Search for the biaxial strain in the (010) plane that sets the mean nearest-neighbour distance of TaCu (C2/m)

At what biaxial strain in the (010) plane does the mean nearest-neighbour distance of TaCu (C2/m) reach 2.513 Å, within 0.002 Å? Calculations with optB88-vdW in SIESTA are used to answer this. Calculations are available only at -1, 0, +1 and +2 %.

The first run, at 0 %, gives 2.486 Å. It is known that stretching a crystal usually moves its atoms apart. With the value so far too low, the search moves to +2 %, which yields 2.513 Å. This run is within the tolerance, and the search concludes after two runs.